This entry searches 11 crystals that contain phosphorus for a minimum optical phonon frequency of 79.5 cm⁻¹, allowing a deviation of 5.0 cm⁻¹. Each candidate is calculated separately with PBE in GPAW.

Earlier calculations provide the bulk modulus for every candidate. These values are given in the following table.

```
candidate,bulk modulus (GPa)
Li3LaAsP (P3m1),54.5
Al4As3P (Pmm2),71.0
InB3P4 (P-43m),117.7
Al4As3P (Cm),71.7
Mg4PCl5 (P-62m),33.5
NbP (I4_1md),189.1
Ru2P (antifluorite),242.9
NaSrIn3P4 (P-43m),44.4
Al2SbP (P-4m2),62.6
K2Na2PBr (P4mm),15.0
In2AsP (R3m),54.7
```

Within crystals that contain phosphorus, earlier calculations show that a higher minimum optical phonon frequency mostly accompanies a higher bulk modulus. Candidates are chosen with this in mind. For NbP, the first candidate, the calculation yields 179.9 cm⁻¹. A lower bulk modulus is called for, as the last value was too high. For In2AsP, with a bulk modulus of 54.7 GPa, the calculation gives 47.7 cm⁻¹. The last two results, joined by a straight line, suggest a bulk modulus of about 87.0 GPa. Among the candidates not yet calculated, Al4As3P (Cm) (71.7 GPa) is closest. It gives 76.8 cm⁻¹. This crystal is the one sought, and the search concludes after three runs.